### A crystal with the wanted minimum direct gap among crystals that contain nitrogen

To find which of 8 crystals that contain nitrogen reaches a minimum direct gap of 4.181 eV (within 0.090 eV), I calculated candidates one after the other using r2SCAN in GPAW 26.7.0. For the geometries, I used structures relaxed with rVV10.

Each candidate's mean atomic mass was known in advance:

```
candidate  structure  mean atomic mass (u)
AlBN2          P-6m2                  16.5
GaN         P6_3/mmc                  41.9
B6PN5            R32                  13.8
B6SbN5           R32                  21.4
B6AsN5           R32                  17.5
AlN         P6_3/mmc                  20.5
BN          P6_3/mmc                  12.4
BN             P-6m2                  12.4
```

For crystals that contain nitrogen, previous results suggest that the mean atomic mass and the minimum direct gap mostly move in opposite directions. Candidates with a higher mean atomic mass should therefore have a smaller minimum direct gap, and I chose on that basis.

1. First up was B6SbN5, with a result of 1.290 eV.
2. The value was below the target. Going to a lower mean atomic mass meant BN (P6_3/mmc), at 12.4 u, which gave 4.219 eV.

This one fits, and the search ended after two runs.